### Which of the crystals that contain mercury has the wanted minimum direct gap

Problem: which of 13 crystals that contain mercury has a minimum direct gap of 0.95 eV, within 0.05 eV? I calculate the minimum direct gap with PW91 in GPAW, one candidate at a time. Before these calculations, I relaxed the crystal structures with PBEsol. I use the known mean atomic mass of the candidates, given in the following table.

| candidate | structure | mean atomic mass (u) |
|---|---|---|
| Cd2HgSe2S | I-4m2 | 102.57 |
| MgZnHgS3 | P3m1 | 64.41 |
| Zn2HgSe2S | I-4m2 | 86.89 |
| ZnHgS2 | P3m1 | 82.52 |
| Mg2HgSe2S | I-4m2 | 73.20 |
| MgHgGeSnO6 | R3 | 51.22 |
| Hg3PbTe2Se2 | Cm | 152.76 |
| ZnCd3HgSe5 | Cm | 99.81 |
| HgPb2Te2Se | P3m1 | 158.19 |
| MgHgTeSe | Pmm2 | 107.87 |
| Mg4CdHgAs4 | Pm | 70.99 |
| ZnCd3HgS5 | Cm | 76.35 |
| Al2HgS4 | I-4 | 54.68 |

Earlier results for crystals that contain mercury show that those with a higher mean atomic mass mostly have a smaller minimum direct gap. I use this to choose the next candidate.

The first candidate is Mg4CdHgAs4. Its minimum direct gap is 0.21 eV. Too low. I move to a lower mean atomic mass and choose MgHgGeSnO6 (51.22 u), which gives 1.43 eV. The straight line through the last two results crosses the target at a mean atomic mass of about 59.00 u. I therefore calculate Al2HgS4 (54.68 u), which gives 2.26 eV. With Al2HgS4 I went further from the target, contrary to the rule of thumb. The mean atomic mass alone does not decide the matter, and I go on. To bring the value down I need a higher mean atomic mass, so I calculate MgZnHgS3 (64.41 u) and find 0.92 eV. That matches the target of 0.95 eV within the tolerance, so I stop here.